Screening crystals that contain titanium for a target transverse speed of sound

This section searches 15 crystals that contain titanium for one with a transverse speed of sound of 4.1 km/s, within 0.1 km/s, calculating one candidate at a time with PET-OMat-S in UPET 0.3.1.

From earlier calculations, the volume per atom of every candidate is already known, as listed below.

\begin{tabular}{lrr}
\hline
candidate & structure & volume per atom (Å³) \\
\hline
HfTi5Ge4 & P4/m & 16.68 \\
Ti3Co2Si3 & Cmcm & 13.63 \\
Ti6CN5 & C2/m & 9.72 \\
ZrTiSi2Ge2 & P2 & 16.45 \\
ErTiC4 & Pmmm & 9.44 \\
HfTiMoN3 & P3m1 & 10.53 \\
Ti2NiRu & P4/mmm & 14.11 \\
TiTa3Nb2C3 & Cm & 13.93 \\
TiMnO4 & Cmmm & 10.21 \\
Ti2CrN3 & Immm & 9.32 \\
Ti4CoNiCu2 & P4mm & 13.88 \\
ZrTi6C2N5 & Cm & 10.21 \\
TiNiSi2 & Pmmn & 13.62 \\
ZrTi3Co4Sb4 & P-43m & 17.54 \\
TiGeO4 & F-43m & 23.14 \\
\hline
\end{tabular}

Guiding the choice is a trend seen in earlier results for crystals that contain titanium: a larger volume per atom mostly goes with a lower transverse speed of sound.

1. The first candidate is HfTi5Ge4, with a transverse speed of sound of 3.5 km/s.
2. Too low. Moving to a smaller volume per atom, the next choice is Ti2NiRu (14.11 Å³), which yields 2.8 km/s.
3. For Ti2NiRu, the value moved the wrong way despite the volume per atom, which shows that the volume per atom does not decide everything. The search continues from here. With the value below the target, Ti2CrN3 is tried next for its smaller volume per atom of 9.32 Å³. The result is 4.8 km/s.
4. According to a straight line through the last two results, the target corresponds to a volume per atom near 11.00 Å³. HfTiMoN3, whose volume per atom of 10.53 Å³ is closest among those left, yields 3.0 km/s.
5. A straight line through the last two results puts the target at a volume per atom of about 9.79 Å³. Of the candidates left, Ti6CN5 comes nearest (9.72 Å³), and it gives 5.6 km/s.
6. This is too high, so a crystal with a larger volume per atom comes next: TiMnO4, whose volume per atom is 10.21 Å³. It gives 4.2 km/s.

The target of 4.1 km/s is met within the tolerance by this crystal, and no further candidates are needed.